## IrO2 (Pa-3): the biaxial strain in the (111) plane that gives the wanted density

For IrO2 (Pa-3), the biaxial strain in the (111) plane giving a density of 12.365 g/cm³ (within 0.030 g/cm³) is determined by a series of PET-OMat-S runs in UPET. Calculations are available for -1, 0, +1 and +2 % only.

At 0 %, the first run yields 12.422 g/cm³. It is known that stretching a crystal usually lowers its density. As the current value is too high, +2 % is run next and gives 12.106 g/cm³. The target lies between the results at 0 % and +2 %, so +1 %, which lies between them, is tried next. It gives 12.260 g/cm³. The target of 12.365 g/cm³ falls between the results for 0 % and +1 %, which are adjacent settings, yet neither result is within the tolerance. 0 % comes closest, at 12.422 g/cm³. A straight line between the two results gives about +0.4 %.